To find a crystal with a band gap of 6.189 eV, within 0.200 eV, among 10 crystals of three elements, we calculate the band gap of the candidates one by one, with B3LYP in VASP 6.6.1. For the structures themselves we relied on a previous relaxation with PBE. We already know the mean atomic mass of all candidates, as follows.

| candidate | structure | mean atomic mass (u) |
|---|---|---|
| TiGeO4 | F-43m | 31 |
| HgZnTe2 | P-4m2 | 130 |
| YAl2N3 | Cm | 31 |
| HfTiO4 | I-4m2 | 48 |
| ZnCd3S4 | P-43m | 66 |
| SiGeO4 | C222_1 | 27 |
| CdZnS2 | P3m1 | 60 |
| ScBiO3 | P3m1 | 60 |
| Ga3As2P | P3m1 | 65 |
| NaAg4Cl5 | C2/m | 63 |

Earlier results for crystals of three elements show that those with a higher mean atomic mass mostly have a smaller band gap, and this guides the choice.

Our first choice is HgZnTe2. The result is 1.062 eV.

We are below the target, so we move to a lower mean atomic mass and take HfTiO4 (48 u). The result is 3.962 eV.

Since the value is too low, we pick a candidate with a lower mean atomic mass. That is TiGeO4, at 31 u, which yields 6.235 eV.

This is the crystal we were looking for, and the search ends here.